I want to find, among 13 crystals that contain aluminium, one with a longitudinal speed of sound of 4.05 km/s within 0.10 km/s. Each candidate is calculated separately with PBEsol in the unnamed plane-wave code. I start from the mean nearest-neighbour distances found in earlier calculations, listed here for each candidate.

```
candidate   structure  mean nearest-neighbour distance (Å)
Al3Pd5           Cmmm                                2.555
AlNi2AgTe4      I-42m                                2.507
LuSc2AlO6       P-6m2                                2.004
NbAlRhRu         P4mm                                2.603
NbAl5Pt2       I4/mmm                                2.595
Al2GaAs2P        P3m1                                2.410
Al6Cu3Ir         P3m1                                2.461
InAlSb2           R3m                                2.703
Al4GaAs5          R3m                                2.455
Al5Fe3         P4/mmm                                2.438
TiAlRhRu         P4mm                                2.595
AlInP2          I-42d                                2.412
Al3GaInSb5        R3m                                2.672
```

Earlier results for crystals that contain aluminium show that those with a larger mean nearest-neighbour distance mostly have a lower longitudinal speed of sound. I use this to choose the next candidate.

I begin with Al2GaAs2P and get a longitudinal speed of sound of 5.89 km/s. The result is above the target. Next I try Al3GaInSb5, whose mean nearest-neighbour distance is larger (2.672 Å), and obtain 4.25 km/s. The value is too high, so the next candidate is InAlSb2, with a larger mean nearest-neighbour distance of 2.703 Å. It yields 4.00 km/s. The result is within the tolerance, so this is the crystal I wanted.